We want to find the share of Zn replaced by Ga at which Zn4SeS3 (Pm) has a lattice parameter a of 6.386 Å, give or take 0.002 Å. To find it, we run MACE-MPA-0 in MACE. Runs exist for 0, 6.25, 12.5 and 25 %. Those are the only settings we can pick from.

Our first setting is 12.5 %, and it gives 6.382 Å. The result is too low. To find out which direction helps, we make a second run at 25 %, which comes out at 6.378 Å. Since the step went the wrong way, the next run goes to the other side, at 0 %, and gives 6.399 Å. Since the target falls between what we got at 0 % and at 12.5 %, the next run is at 6.25 %, in between. That gives 6.392 Å. Here we run out of settings. The target, 6.386 Å, falls between the results for 6.25 % and 12.5 %, which sit next to each other in the list, yet both miss the tolerance. The nearest is 12.5 % with 6.382 Å, and a linear estimate between them puts the target at roughly 10.0 %.